Target: a band gap of 0.40 eV for Bi2Sb2Te3S3 (Cm), within 0.01 eV. Calculations with PBE+D3(BJ) in Quantum ESPRESSO search over biaxial strain in the (010) plane. The search is limited to runs at -2, -1, 0, +1 and +2 %.

Starting at 0 % gives 0.47 eV.
One run cannot tell which way lowers the value. A run at +1 % gives 0.53 eV.
A linear estimate from the last two runs puts the target near -1.2 %. The closest setting, -1 %, yields 0.40 eV.
This is within tolerance of the target, 0.40 eV, and the search ends after three runs.